At which strain along [111] under uniaxial stress does the volume per atom of Ni3Ge (Cu3Au type) reach 11.65 Å³, within 0.01 Å³? Calculations with PBE in SIESTA 5.4.2 are used to find out. Runs can be performed at 0, +0.8, +1.6 and +2.4 % and at no other settings.

At +2.4 %, the starting point, the result is 11.73 Å³. It is established that stretching a crystal usually gives it more volume. With the value so far too high, the search continues at +0.8 %. The result is 11.62 Å³. A straight line through the last two runs reaches the target at about +1.24 %. The nearest available setting is +1.6 %, which gives 11.67 Å³. No setting meets the tolerance. The target of 11.65 Å³ lies between the results for +0.8 % and +1.6 %, which are neighbouring settings, but neither result is close enough. The closer is +1.6 %, with 11.67 Å³. A straight line between the two results reaches the target at about +1.28 %.

The table gives every run in order of execution.

```
strain (%)  volume per atom (Å³)
2.4                        11.73
0.8                        11.62
1.6                        11.67
```